## Tuning the density of GaP (R-3m) by biaxial strain in the (0001) plane

The aim is to find the biaxial strain in the (0001) plane at which the density of GaP (R-3m) reaches 3.949 g/cm³, within 0.010 g/cm³. This is determined by calculations with r2SCAN in GPAW. Calculations can be carried out only at the following settings: -1.5, -0.75, 0, +0.75 and +1.5 %.

The search begins at 0 %, where the result is 4.050 g/cm³.

At this stage the result was too high. It is known that stretching a crystal usually lowers its density. Accordingly, the search moved to +1.5 %, where the calculated value was 3.950 g/cm³. This satisfies the tolerance. In total the search comprised two runs.